**Finding the biaxial strain in the (001) plane that gives La2Lu2N3F3 (Pm) the wanted in-plane stress**

Our question is this: which biaxial strain in the (001) plane brings the in-plane stress of La2Lu2N3F3 (Pm) to 2.7 GPa, to within 0.3 GPa? To find out, we run calculations with MACE-MPA-0 in MACE. For this question, the runs are limited to -2, -1, +1 and +2 %. Other settings cannot be computed here.

At +1 %, the first calculation gives 1.3 GPa. Our result is too low, so we need to move the setting. We know that more stretching needs more tensile stress. That points us to +2 %, which gives 2.6 GPa. That is close enough to the target of 2.7 GPa, so the search stops here after two runs.